For CaO (rock salt), the share of O replaced by Se is to be found at which the shear modulus comes to 40.90 GPa ± 1.00 GPa. Each setting is calculated with LDA in Quantum ESPRESSO. Calculations are available only at the following settings: 0, 25, 75 and 100 %.

Run 1 is made at 0 %. It gives 86.99 GPa. The value obtained at the extreme setting used first is too high. This leaves only the settings on one side to be examined, beginning with 25 %, for which the calculation gives 62.94 GPa. The direction was right and the step too short, so 75 % is tried next and yields 42.64 GPa. Since the last step fell short, the search continues in the same direction to 100 %, which gives 37.87 GPa. The search ends without a match. Between 75 % and 100 % there is no further setting, and the target of 40.90 GPa lies between their results. Neither is close enough. The nearer result belongs to 75 %, namely 42.64 GPa. Interpolating linearly, the target would be reached at about 84 %.